Screening crystals of three elements by their maximum zone-centre phonon frequency without LO shift

Here we search 11 crystals of three elements for one whose maximum zone-centre phonon frequency without LO shift comes to 733.12 cm⁻¹ within 20.00 cm⁻¹. Calculations with PBEsol in the unnamed code are run for one candidate at a time. Earlier calculations already give the mean nearest-neighbour distance of each candidate, as listed in the following table.

| candidate | structure | mean nearest-neighbour distance (Å) |
|---|---|---|
| SrTiO3 | Amm2 | 2.0636 |
| Al6AsP5 | P3m1 | 2.3736 |
| HfSiS4 | I4_1/amd | 2.2045 |
| AlRu2Mo | Heusler | 2.6218 |
| TiSi3O8 | C2/m | 1.7877 |
| Sc3GaAs4 | P3m1 | 2.5992 |
| KPrH2 | P-3m1 | 2.5409 |
| AlGaS5 | I-4 | 2.3064 |
| TiVO4 | Pc | 1.8466 |
| Mg2Nb2O7 | C2/m | 1.8876 |
| WMoGe | P3m1 | 2.6780 |

Among crystals of three elements, earlier results show that the maximum zone-centre phonon frequency without LO shift is mostly lower when the mean nearest-neighbour distance is larger. This guided which candidate we tried.

We begin the search with AlGaS5 and obtain a maximum zone-centre phonon frequency without LO shift of 466.16 cm⁻¹. That lies below the target, so we move to TiVO4, which has a smaller mean nearest-neighbour distance of 1.8466 Å. The calculation gives 743.60 cm⁻¹. With this result the crystal meets the requirement, and the search stops.